Here the question is which of 12 films with (010) faces that contain phosphorus reaches a minimum direct gap of 0.39 eV, give or take 0.06 eV. The minimum direct gap is computed for one candidate at a time, with PBEsol in Quantum ESPRESSO. The following table collects the mean nearest-neighbour distance of the candidates, as obtained in earlier calculations.

<table>
<tr><th>candidate</th><th>crystal structure</th><th>film</th><th>mean nearest-neighbour distance (Å)</th></tr>
<tr><td>Al2GaP2N(010)</td><td>–</td><td>12 Å, N at the surface</td><td>2.164</td></tr>
<tr><td>GaPN2O(010)</td><td>Cm</td><td>8.8 Å</td><td>1.636</td></tr>
<tr><td>Al3Ga2P4N(010)</td><td>Cm</td><td>3.7 Å</td><td>2.104</td></tr>
<tr><td>ZnSiAsP(010)</td><td>Cc</td><td>7.7 Å</td><td>2.295</td></tr>
<tr><td>Ga3InAs2P2(010)</td><td>Cm</td><td>8.0 Å</td><td>2.386</td></tr>
<tr><td>Ga3InP4(010)</td><td>Cm</td><td>3.9 Å</td><td>2.314</td></tr>
<tr><td>AlIn2SbP2(010)</td><td>Imm2</td><td>4.2 Å</td><td>2.465</td></tr>
<tr><td>AlGa3As3P(010)</td><td>Cm</td><td>6.0 Å</td><td>2.398</td></tr>
<tr><td>AlGaInP3(010)</td><td>Cm</td><td>3.9 Å</td><td>2.328</td></tr>
<tr><td>Al2GaAsP2(010)</td><td>–</td><td>12 Å, As at the surface</td><td>2.359</td></tr>
<tr><td>Al2GaP3(010)</td><td>Imm2</td><td>11.6 Å</td><td>2.344</td></tr>
<tr><td>AgPS3(010)</td><td>C2/m</td><td>6.7 Å</td><td>2.100</td></tr>
</table>

We can use a trend from earlier results for films with (010) faces that contain phosphorus: those with a larger mean nearest-neighbour distance mostly show a smaller minimum direct gap.

We start with Al3Ga2P4N(010), which gives 2.29 eV. The result is too high. Going to a larger mean nearest-neighbour distance leads us to AlGa3As3P(010) (mean nearest-neighbour distance 2.398 Å), with a result of 0.43 eV. With this result inside the tolerance, the search stops here, after two runs.